Search over biaxial strain in the (001) plane for a chosen minimum direct gap in NaLi2CuO2 (I4mm)

This section records a search for the biaxial strain in the (001) plane that brings the minimum direct gap of NaLi2CuO2 (I4mm) to 2.98 eV, with a tolerance of 0.01 eV. All runs use PBE in CP2K 2026.2. Each structure had first been relaxed with PBEsol. Calculations are available only at the following settings: -3, -1.5, 0, +1.5 and +3 %.

The search begins at -3 %, which gives 3.02 eV.

The search proceeds to -1.5 % and obtains 2.98 eV. This follows from the first run, made at the edge of the range, having returned too high a value, which left only one side to explore.

This is within the tolerance, and the search ends after two runs.